# A target ionisation energy in films with (010) faces

The goal: among 11 films with (010) faces, find an ionisation energy of 6.25 eV. Within 0.10 eV is fine. The ionisation energy comes from HSE06@PBE, run in GPAW 26.7.0, candidate by candidate. The geometries here were relaxed with PBE first. These calculations used them as they were.

The table below shows the band gap for each candidate. We have these from earlier calculations.

```
candidate       crystal structure                    film  band gap (eV)
GaAlN2(010)                Pmc2_1                   5.5 Å           3.34
SiO2(010)                      Cc                  13.2 Å           3.50
ZrGeO4(010)                  Cmmm                  13.5 Å           3.01
Al4SbAsP2(010)                 Cm                   8.1 Å           1.77
MgBe3O4(010)                   Cm                   5.7 Å           5.74
Si3Ge(010)                   Imm2        12.9 Å, H-capped           1.19
Al2GaInP4(010)                 Cm                   4.0 Å           2.80
Al2GaAs2P(010)                  –  12 Å, P at the surface           1.70
NbBiO4(010)                  P2/c                  17.2 Å           3.92
AlGa5As6(010)                  Cm                  18.3 Å           1.42
In2O3(010)                   Pbcn                   8.4 Å           1.52
```

Earlier results for films with (010) faces show a pattern. Those with a larger band gap mostly have a higher ionisation energy. We use that to pick the next candidate.

1. Let's begin with GaAlN2(010). We get 6.58 eV.
2. That's above the target. We go for a smaller band gap: ZrGeO4(010), with 3.01 eV. Result: 8.71 eV.
3. The result for ZrGeO4(010) moved away from the target. That goes against the rule of thumb. So the band gap isn't all that counts. We keep going. Since the value lies above the target, I choose a crystal with a smaller band gap. This is Si3Ge(010) (1.19 eV), which gives 4.80 eV.
4. Put a straight line through the last two results. It puts the target at a band gap of about 1.86 eV. Of those left, Al4SbAsP2(010) comes closest, at 1.77 eV. It gives 5.72 eV.
5. Too low. So next we want a larger band gap. That's Al2GaInP4(010), at 2.80 eV. It gives 6.25 eV.

This crystal fits. The search ends here.